Locating, among crystals that contain rhodium, a crystal of given Debye temperature

The question here is which of 10 crystals that contain rhodium has a Debye temperature of 446.2 K, to within 6.0 K. I calculated the Debye temperature of the candidates one after another with PET-OMat-S, using UPET.

From earlier calculations, I compiled the volume per atom of all candidates, as listed below.

```
candidate  structure  volume per atom (Å³)
YRh2ReSi2       Cmmm                16.452
CoRh         WC type                12.714
Co2RhRu2         R3m                12.783
AlRhRuW         P4mm                14.264
Ga2RhRu       P4/mmm                13.905
PtRh7           Fmm2                14.313
Ni2AgRh         P3m1                13.499
Rh4SnAs         R-3m                17.211
CoRhRu          Imm2                12.832
AlRh            P3m1                14.449
```

Earlier results for crystals that contain rhodium show that those with a larger volume per atom mostly have a lower Debye temperature. I used this trend to guide the choice of candidates.

1. The search opened with Rh4SnAs, which yielded 265.3 K.
2. The value falls short of the target. I therefore chose a candidate with a smaller volume per atom, namely Ni2AgRh (13.499 Å³), and obtained 338.5 K.
3. That is too low. Moving to a smaller volume per atom, I calculated CoRh, whose volume per atom is 12.714 Å³, and found 449.2 K.

This agrees with 446.2 K within the tolerance, so no further candidates needed to be examined.